This section looks for the biaxial strain in the (010) plane at which HfTiV2O8 (Cmm2) has a mean nearest-neighbour distance of 1.9698 Å. A deviation of 0.0020 Å is allowed. The calculations use PET-OMat-S in UPET. Results can be computed for -2, -1, 0, +1 and +2 %, but not for any other setting.

A first run is made at 0 %. It gives 1.9600 Å. So far the result is too low. Since stretching a crystal usually moves its atoms apart, the next setting should be +2 %. The run with +2 % gives 1.9737 Å. The last two runs define a straight line. This line reaches the target at roughly +1.4 %. The run at the nearest setting, +1 %, gives 1.9684 Å. The target of 1.9698 Å is met within the tolerance. The search took three runs.